We want the mean nearest-neighbour distance of Si5Ge4Sn (R3m) to come to 2.4505 Å, give or take 0.0005 Å, and we look for the biaxial strain in the (0001) plane that does this. Each run is a GFN1-xTB calculation in tblite. Our choice is restricted to -1.6, -0.8, 0, +0.8 and +1.6 %, because these are the only settings at which a run can be done.

The first run, at -0.8 %, gives 2.4530 Å. The value so far is too high. Since stretching a crystal usually moves its atoms apart, the next run uses -1.6 %, which gives 2.4503 Å. With this, we are within the tolerance of the target, and no further runs are needed. An interpolation between the runs puts exactly 2.4505 Å at roughly -1.541 %.